Calculations with PBEsol in the unnamed code are used to find, among 10 films that contain silicon, a crystal whose density of states near the Fermi level equals 0.29 states/eV per atom to within 0.02 states/eV per atom. Only one candidate is calculated at a time.

For each candidate, the mean nearest-neighbour distance has been obtained in earlier calculations. These values are collected in the table below.

| candidate | crystal structure | film | mean nearest-neighbour distance (Å) |
|---|---|---|---|
| CoPtSi2(010) | – | 12 Å, Pt at the surface | 2.278 |
| TaFe2MoSi4(001) | – | 9 Å, Ta at the surface | 2.339 |
| PdPtSi2(010) | Pmc2_1 | 12.0 Å | 2.396 |
| Ni3Pd2PtSi3(010) | Amm2 | 15.7 Å | 2.332 |
| Ti3Ta2Si10(001) | – | 11 Å, Ta at the surface | 2.540 |
| Ni4SiGe(010) | Pmn2_1 | 10.0 Å | 2.305 |
| Hf4Nb2Si3(100) | – | 10 Å, Nb at the surface | 2.650 |
| Ni2RuSi6(001) | Immm | 17.4 Å | 2.341 |
| Hf2Ti2PtSi6Ge(100) | – | 9 Å, Pt at the surface | 2.538 |
| NiPdSiGe(010) | Pmc2_1 | 17.8 Å | 2.349 |

In earlier results for films that contain silicon, the mean nearest-neighbour distance and the density of states near the Fermi level mostly increase together. This relation, limited to films that contain silicon, served as a guide in the search. A first calculation is performed for NiPdSiGe(010) and yields a density of states near the Fermi level of 0.40 states/eV per atom. This result is too high, so a crystal with a smaller mean nearest-neighbour distance is taken next: CoPtSi2(010), with a mean nearest-neighbour distance of 2.278 Å. It gives 0.31 states/eV per atom. As this value lies within the tolerance of the target, the search among the crystals was concluded with this candidate.